**Searching crystals of space group Pmmm that contain palladium for a given density of states near the Fermi level**

We search 10 crystals of space group Pmmm that contain palladium for a density of states near the Fermi level of 0.352 states/eV per atom, within 0.030 states/eV per atom, calculating one candidate after another with LDA in GPAW 26.7.0. We used structures already relaxed with PBEsol and did not relax them again.

The mean atomic mass of each candidate is already known and listed here.

```
candidate  mean atomic mass (u)
Co2PdPt                  104.84
FePd3                     93.78
FeCoPdPt                 104.07
CoCuPdPt                 105.99
FePd2Pt                  115.94
ZnAl6Pd                   41.71
CoPdPtRu                 115.38
FeCo2Pd                   70.03
Fe2PdPt                  103.30
FeNiPdPt                 104.01
```

We can use what is known for crystals of space group Pmmm that contain palladium. In earlier results, those with a higher mean atomic mass mostly had a higher density of states near the Fermi level, so that is how we pick.

Starting with Fe2PdPt, we get 0.662 states/eV per atom.

Too high. We move to a lower mean atomic mass and take FePd3, with 93.78 u, which gives 0.828 states/eV per atom.

FePd3 broke the pattern and moved away from the target. Mean atomic mass is only a guide, and we continue the search. Since that is too high, we choose FeCo2Pd, with a lower mean atomic mass of 70.03 u, and obtain 1.027 states/eV per atom.

The result for FeCo2Pd moved away from the target, against the rule of thumb, so mean atomic mass is not all that counts. We continue. Since that is too high, we choose ZnAl6Pd, with a lower mean atomic mass of 41.71 u, and obtain 0.347 states/eV per atom.

That is close enough to 0.352 states/eV per atom. This crystal is the answer, and the search took four runs.